Using Quantum ESPRESSO 7.5 with rev-vdW-DF2, we search for the biaxial strain in the (001) plane that gives GeSnSeS (P2_1/m) a density of 5.32 g/cm³, accepting any result within 0.02 g/cm³ of this value. Only the settings -2, -1, 0, +1 and +2 % are admissible in the runs, which means that the search proceeds over these values alone.

At 0 %, the starting point of the search, the result is 5.19 g/cm³. As the current result is too low and stretching a crystal usually lowers its density, the search continues on the side this indicates, with -2 %. That run gives 5.36 g/cm³. The target lies between the results at -2 % and 0 %, so the next run is made at -1 %, between these two settings. It gives 5.27 g/cm³. Since -2 % and -1 % are adjacent settings whose results bracket the target of 5.32 g/cm³, and neither result falls within the tolerance, the search closes without success. The best available choice is -2 %, at 5.36 g/cm³, and the straight line joining the two results meets the target at about -1.6 %.